We calculate the mean nearest-neighbour distance of 13 crystals of two elements one by one with r2SCAN in VASP until one reaches 1.81 Å within 0.07 Å.

The table below lists the mean atomic mass of each candidate, which is already known.

```json
[
  {"candidate": "SnSb (Pmma)", "mean atomic mass (u)": 120.23},
  {"candidate": "Si2Ge (Imm2)", "mean atomic mass (u)": 42.93},
  {"candidate": "SnBi (R-3m)", "mean atomic mass (u)": 163.84},
  {"candidate": "V2H (C222)", "mean atomic mass (u)": 34.30},
  {"candidate": "Nb5Ag3 (C2/m)", "mean atomic mass (u)": 98.52},
  {"candidate": "SiO2 (R32)", "mean atomic mass (u)": 20.03},
  {"candidate": "FeNi3 (Fm-3m)", "mean atomic mass (u)": 57.98},
  {"candidate": "KHg2 (Imma)", "mean atomic mass (u)": 146.76},
  {"candidate": "Ni3Sn (I4/mmm)", "mean atomic mass (u)": 73.70},
  {"candidate": "K3Bi (P6_3/mmc)", "mean atomic mass (u)": 81.57},
  {"candidate": "TiTa (P-6m2)", "mean atomic mass (u)": 114.41},
  {"candidate": "Cu3Ag (Pmmn)", "mean atomic mass (u)": 74.63},
  {"candidate": "Si3Ge (P2_1/m)", "mean atomic mass (u)": 39.22}
]
```

Earlier results for crystals of two elements show that those with a higher mean atomic mass mostly have a larger mean nearest-neighbour distance, and this guides the choice.

The first candidate is Si2Ge, and its mean nearest-neighbour distance comes out at 2.37 Å. To bring the value down, we take SiO2, a crystal with a lower mean atomic mass of 20.03 u. The result is 1.61 Å. By linear estimate from the last two results, the target lies near a mean atomic mass of 26.06 u. The closest remaining candidate, V2H at 34.30 u, gives 1.78 Å. With this result the crystal matches 1.81 Å, and the search stops after three runs.